In this exercise we ask at which share of Se replaced by S the lattice parameter a of Ga4TeSe3 (P3m1) reaches 3.8580 Å, within 0.0070 Å. We answer it with PET-OMat-S+D3(BJ) calculations in UPET 0.3.1. Keep in mind that results can be obtained for 0, 33.3, 50, 83.3 and 100 % only, so those are the settings we can check.

Our first try is at 33.3 %, and it comes out at 3.8148 Å. Too low so far. To see which way the value moves, we make a second run at 83.3 %, which gives 3.7401 Å. The last two runs define a straight line that meets the target at around 4 %. At 0 %, the closest setting, we get 3.8599 Å. This is within the tolerance. The answer is 0 %, with 3.8599 Å, found after three runs.